## BaTiO3 (R3m): setting the volume per atom by way of the biaxial strain in the (0001) plane

For BaTiO3 (R3m), where does the volume per atom hit 13.557 Å³, to within 0.050 Å³, as we vary the biaxial strain in the (0001) plane? We find out with PET-MAD-S 1.6+D3(BJ) in UPET 0.3.1. Now, runs can be done at 0, +1.5, +3 and +4.5 %, but not at any other setting.

We start at 0 %, which gives 12.849 Å³. The value so far is too low, and since stretching a crystal usually gives it more volume, the next setting to try is +1.5 %, which gives 13.187 Å³.

From the last two runs, a straight line suggests about +3.1 %. So +3 % is next, being the nearest we have, and it comes out at 13.536 Å³. That result is within the tolerance, and the search ends.